# Biaxial strain in the (0001) plane as a control on the density of states near the Fermi level of ZrAlNi (P-62m)

I sought the biaxial strain in the (0001) plane at which the density of states near the Fermi level of ZrAlNi (P-62m) comes to 0.593 states/eV per atom with a tolerance of 0.010 states/eV per atom, running PBEsol calculations in VASP at several settings. Calculations are available only at the following settings: -4.5, -3, -1.5 and 0 %.

I started the search at -4.5 %, where the value comes out as 0.805 states/eV per atom.

I began at one end of the range of settings, and the result there was too high. All remaining candidates lie on the opposite side, so the second run uses -1.5 %. It gives 0.588 states/eV per atom.

With this result inside the tolerance, no further runs are needed. The search took two runs.